Using PBEsol in VASP 6.6.1, I searched for the shear strain between [0001] and [1-100] at which Ba3ZrTi2O9 (P-3m1) has a band gap of 2.075 eV, with a tolerance of 0.005 eV. Only a fixed set of settings was available for the calculations, namely 0, +1.5, +3 and +4.5 %, so the answer has to be one of these.

At +3 %, the first calculation gives 2.009 eV. This is too low. One result is not enough to tell which way to move, so a second run was done at +4.5 %, and it gives 1.968 eV. A straight line through the last two runs reaches the target at about +0.6 %. The nearest available setting is 0 %, which gives 2.078 eV. Since this is within the tolerance, the search stopped at this point, having taken three runs.